### Locating a target volume per atom for CoNiSi2 (Pmc2_1) by varying the biaxial strain in the (001) plane

We seek the biaxial strain in the (001) plane at which CoNiSi2 (Pmc2_1) attains a volume per atom of 11.57 Å³, within 0.01 Å³, using PBEsol calculations in SIESTA. Calculations are, however, available only at -1, -0.5, 0, +0.5 and +1 %, so the answer must be drawn from these settings alone.

We begin at 0 %, which gives 11.64 Å³.

It is known that stretching a crystal usually gives it more volume. As the result obtained so far is too high, the search moves accordingly to -0.5 %, where the value is 11.57 Å³. This falls within the tolerance, and the search concludes after two runs.